# Target density of states near the Fermi level in crystals of space group P4/mmm that contain ruthenium

Using r2SCAN in VASP, the density of states near the Fermi level is calculated for candidates from 12 crystals of space group P4/mmm that contain ruthenium in turn until one lies within 0.04 states/eV per atom of 0.93 states/eV per atom.

Each candidate's mean atomic mass is known beforehand and is given in the table below.

```json
[
  {"candidate": "CoRu", "mean atomic mass (u)": 80},
  {"candidate": "Ba2HfRuO6", "mean atomic mass (u)": 65},
  {"candidate": "PtRu", "mean atomic mass (u)": 148},
  {"candidate": "Ru2SiGe", "mean atomic mass (u)": 76},
  {"candidate": "NbCo2Ru", "mean atomic mass (u)": 78},
  {"candidate": "Al3Co2Ru", "mean atomic mass (u)": 50},
  {"candidate": "KScRu2O6", "mean atomic mass (u)": 38},
  {"candidate": "NbAlRu6", "mean atomic mass (u)": 91},
  {"candidate": "TaNbRu2", "mean atomic mass (u)": 119},
  {"candidate": "Al4CoPtRu2", "mean atomic mass (u)": 71},
  {"candidate": "Ba2ZrRuO6", "mean atomic mass (u)": 56},
  {"candidate": "Ba2TiRuO6", "mean atomic mass (u)": 52}
]
```

The choice is guided by earlier results for crystals of space group P4/mmm that contain ruthenium: a higher density of states near the Fermi level is mostly found where the mean atomic mass is higher. The first candidate is Al3Co2Ru, with a density of states near the Fermi level of 0.34 states/eV per atom. The result is too low, so the next candidate has a higher mean atomic mass: NbAlRu6, at 91 u. It gives 1.24 states/eV per atom. The result is too high, so the next candidate has a lower mean atomic mass: Al4CoPtRu2, at 71 u. It gives 0.35 states/eV per atom. Joining the two most recent results by a straight line indicates a mean atomic mass of about 84 u. Among those left, CoRu (80 u) lies nearest and gives 1.20 states/eV per atom. Since the value is above the target, a crystal with a lower mean atomic mass is chosen next. This is Ru2SiGe (76 u), which gives 0.15 states/eV per atom. Since the value is below the target, a crystal with a higher mean atomic mass is chosen next. This is NbCo2Ru (78 u), which gives 0.92 states/eV per atom. The value falls inside the tolerance. This is the crystal the search was for.